At which biaxial strain in the (001) plane does the in-plane stress of ZrAl3 (I4/mmm) reach 3.88 GPa, within 0.50 GPa? Calculations with PBEsol in the unnamed code answer this. The available settings are -2, -1, +1 and +2 %, and no other values can be run.

The first run, at +1 %, gives 2.52 GPa.

The value so far is too low. Since more stretching needs more tensile stress, the next setting to try is +2 %, which gives 4.78 GPa.

Since +1 % and +2 % are neighbouring settings whose results enclose the target of 3.88 GPa, and neither result falls within the tolerance, no available setting meets the target. We report +2 %, which comes closest with 4.78 GPa. A straight line between the two results puts the target at about +1.6 %.